# Biaxial strain in its plane needed for a given density of states near the Fermi level in TaWTe4 (single layer)

Question: at which biaxial strain in its plane does the density of states near the Fermi level of TaWTe4 (single layer) reach 0.24 states/eV per atom, within 0.01 states/eV per atom? Calculations with RPBE in PySCF answer it. The geometries come from a prior relaxation with PBE. The accessible settings are limited to -1.5, -0.75, 0, +0.75 and +1.5 %.

A first run at +1.5 % yields 0.37 states/eV per atom.

An extreme setting was tried first, and its value is too high. The search therefore moves to the remaining side, starting with 0 %, which yields 0.29 states/eV per atom.

By a straight line through the last two points, the target lies at about −0.94 %. −0.75 % is nearest and gives 0.26 states/eV per atom.

Drawing a straight line through the last two results puts the target near −1.25 %. The run at −1.5 %, the nearest setting, gives 0.24 states/eV per atom.

This lies within the tolerance of the target, so no further run is needed. Total: four runs.